### Tuning the transverse strain of BeTe (zinc blende) through the strain along [111] under uniaxial stress

We want the strain along [111] under uniaxial stress at which BeTe (zinc blende) has a transverse strain of -0.16 %, give or take 0.03 %. To find it we run PBEsol calculations with VASP. What we have to work with is a fixed set of settings, namely -2, -1, +1 and +2 %.

Our opening run at -2 % yields 0.37 %. What we have so far is too high. Physics helps here: a crystal that is stretched in one direction usually shrinks across it. Following that, the next setting is -1 %, and it gives 0.18 %. The linear estimate from the last two runs is about +0.8 %. We take +1 %, as close as we can get, which gives -0.17 %. That is close enough, and with three runs made the search is finished.